Using the biaxial strain in the (0001) plane to reach a target mean nearest-neighbour distance for Ta4WC5 (R-3m)

The task: find the biaxial strain in the (0001) plane at which Ta4WC5 (R-3m) has a mean nearest-neighbour distance of 2.211 Å, give or take 0.001 Å. Calculations with r2SCAN, run in VASP, will answer it. For this question, the allowed settings are -1.5, -0.75, 0, +0.75 and +1.5 %. A run at any other setting is not possible.

Starting at 0 %, the result is 2.218 Å. So far the value is too high. Since stretching a crystal usually moves its atoms apart, the next setting should lie on the side this points to, so we try -1.5 %. It gives 2.205 Å.

From the last two runs, a linear estimate puts the target at roughly -0.81 %. We take -0.75 %, the nearest available setting, and obtain 2.212 Å. We are now within the tolerance, which ends the search after three runs.